### Finding the biaxial strain in the (001) plane that gives CdSi2SnO7 (C2) the right strain normal to the plane

To settle which biaxial strain in the (001) plane yields a strain normal to the plane of −1.7 % for CdSi2SnO7 (C2), within 0.2 %, a series of MACE-MPA-0 calculations was run in MACE. Runs are available at -1.5, -0.75, +0.75 and +1.5 % and at no other settings.

The first run, at +0.75 %, gives −0.8 %. So far the result is too high. Physics offers a guide here: a crystal that is stretched in a plane usually gets thinner across it. Following that hint, the next run uses +1.5 % and yields −1.6 %. That falls inside the tolerance, which brings the search to a close.